Our goal is a crystal with a maximum zone-centre phonon frequency without LO shift of 179.62 cm⁻¹, within 20.00 cm⁻¹, among 13 crystals that contain indium. With PBE in the unnamed code, we calculate one candidate at a time until we find one.

Earlier calculations already give the bulk modulus for each candidate, as listed in the following table.

| candidate | bulk modulus (GPa) |
|---|---|
| Ca3In2 (P4/mbm) | 29.8 |
| Ga2In3As2P3 (Cm) | 59.5 |
| GdLuIn2 (Heusler) | 54.4 |
| LiY6In (P-6m2) | 39.3 |
| GaIn2As2P (P3m1) | 54.6 |
| InN (zinc blende) | 121.5 |
| In2BSb2P (P3m1) | 53.1 |
| GaInAs2 (P-4m2) | 53.7 |
| AlGaIn2Se6 (R3) | 61.1 |
| GaInSb2 (C2/m) | 49.3 |
| AlGaIn5N7 (R3m) | 133.6 |
| GaIn5Pt3 (I-4m2) | 92.2 |
| YScInN3 (P3m1) | 169.6 |

For crystals that contain indium, earlier results suggest that a higher bulk modulus mostly goes with a higher maximum zone-centre phonon frequency without LO shift. This trend helps us decide which candidate to try next. We begin the search with Ga2In3As2P3, obtaining a maximum zone-centre phonon frequency without LO shift of 334.75 cm⁻¹. Because the value is above the target, we look for a lower bulk modulus and take Ca3In2 (29.8 GPa). Its result is 179.08 cm⁻¹. That makes this crystal the one sought, and no further candidates need to be checked.